I wanted to find the pressure at which CuAgS (Cmcm) has a volume per atom of 15.965 Å³ (tolerance 0.200 Å³), so I ran GPAW with PBEsol at several settings. I can't choose the setting freely. The runs can be done at 0, 5, 10, 15 and 20 GPa and at no other values.

The first calculation was at 0 GPa. It came out at 17.756 Å³. The last result was too high, and since pressure lowers the volume per atom, 5 GPa was the sensible next setting. That run gave 15.948 Å³. This is close enough to 15.965 Å³, and the search ended with that run.